# Matching a target change in volume per atom within a set of sulfur-doped crystals

The question is which of 11 sulfur-doped crystals has a change in volume per atom of 4.52 %, within 0.20 %. The change in volume per atom is calculated for one candidate at a time with r2SCAN in the unnamed plane-wave code.

The distance to the site's neighbours values below come from earlier calculations, one for each candidate.

```
candidate	crystal structure	defect	mean distance to neighbours (Å)
Ga3AlN4	P3m1	S-doped, cell of 32 atoms	2.278
Sc3GaN4	R-3m	S-doped, cell of 32 atoms	2.386
GaCuSe2	I-42d	S-doped, cell of 32 atoms	2.305
Ga4Sb2AsP	Pm	S-doped, cell of 32 atoms	2.496
ZrSiO4	I4_1/a	S-doped, cell of 24 atoms	2.164
Sr2SnO4	Cmce	S-doped, cell of 28 atoms	2.453
SiC	R3m	S-doped, cell of 70 atoms	2.207
MnCdSe2	Cm	S-doped, cell of 32 atoms	2.515
Sr2Ti2Sb2OF2	I4/mmm	S-doped, cell of 36 atoms	2.642
La5Sn3O	I4/mcm	S-doped, cell of 36 atoms	2.690
Sr5TeSe4	I4/m	S-doped, cell of 40 atoms	3.110
```

Among sulfur-doped crystals, the earlier results show a trend: a larger distance to the site's neighbours mostly comes with a smaller change in volume per atom. This tells us where to look.

Starting with S-doped Sc3GaN4, the calculated change in volume per atom is 3.43 %. Since the result is too low, I moved to a crystal with a smaller distance to the site's neighbours, namely S-doped Ga3AlN4 (2.278 Å), which gives 4.41 %. This crystal matches the target within tolerance, which ends the search.